I look for the pressure that gives TiTaMoC3 (P3m1) a density of 9.815 g/cm³, within 0.020 g/cm³. Method: HSE06, run in VASP 6.6.1. Only 0, 4, 8, 12 and 16 GPa can be computed, so I stay with those.

I begin with 16 GPa and get 10.086 g/cm³. I need to correct a value that is too high. Given that pressure raises the density, the setting to try is 8 GPa. It yields 9.876 g/cm³. A linear estimate gives about 5.7 GPa. I take 4 GPa, the nearest setting, and get 9.764 g/cm³. There is no setting to report. The target sits between the results for the adjacent settings 4 GPa and 8 GPa, and neither is close enough. Of the two, 4 GPa is closer (9.764 g/cm³). On a straight line between them, 9.815 g/cm³ corresponds to about 5.8 GPa.